SnO2 (rutile): setting the lattice parameter a by varying the pressure

A lattice parameter a of 4.7036 Å, within 0.0070 Å, is targeted for SnO2 (rutile) by varying the pressure. All runs were made in SIESTA with PBEsol. The available settings are limited to 0, 5, 10 and 15 GPa.

The initial run was done at 5 GPa and yields 4.7482 Å.

The value so far is too high. Since pressure usually shortens the lattice parameters, the next run uses 15 GPa, which gives 4.6589 Å.

A linear estimate from the last two runs puts the target at about 10.0 GPa. The closest setting available, 10 GPa, was used and gives 4.7020 Å.

This falls within the tolerance, so the search is complete after three runs.